Using PBEsol in VASP, I searched for the strain along [11-20] under uniaxial stress at which CaMg2Bi2 (P-3m1) has a mean nearest-neighbour distance of 2.972 Å, with a tolerance of 0.002 Å. Because the available runs cover just -4.5, -3, -1.5 and 0 %, the question can only be answered to the resolution of these settings.

The first run, at -3 %, gives 2.960 Å. It is known that stretching a crystal usually moves its atoms apart. As the result up to this point was too low, this pointed towards -1.5 %, which gave 2.973 Å. This is close enough to 2.972 Å to meet the tolerance, and so the search ended.